This search looks for a crystal with a lattice parameter a of 6.66 Å, within 0.06 Å, among 14 crystals with the half-Heusler structure. The lattice parameter a is calculated with PBEsol in VASP, one candidate at a time. Each candidate's mean atomic mass is available before the search starts. The values are as follows.

\begin{tabular}{lr}
\hline
candidate & mean atomic mass (u) \\
\hline
ZrNF & 41.4 \\
GaAgC & 63.2 \\
NiSiC & 32.9 \\
NiRuSi & 62.6 \\
MnCoSe & 64.3 \\
ScAgSn & 90.5 \\
TiMoSi & 57.3 \\
TmNiAs & 100.8 \\
NiReSb & 122.2 \\
ZrAlAu & 105.1 \\
AlInSi & 56.6 \\
BaIF & 94.4 \\
ErZnPb & 146.6 \\
AlInC & 51.3 \\
\hline
\end{tabular}

In earlier results for crystals with the half-Heusler structure, the mean atomic mass and the lattice parameter a mostly rise together. Candidates with a higher mean atomic mass are therefore expected to have a larger lattice parameter a. This guides the choice.

The first candidate is TmNiAs. Its lattice parameter a comes out as 5.99 Å.

The value is too low. ErZnPb is calculated next, because its mean atomic mass of 146.6 u is higher. The result is 6.65 Å.

This crystal meets the tolerance. The search among candidates is complete.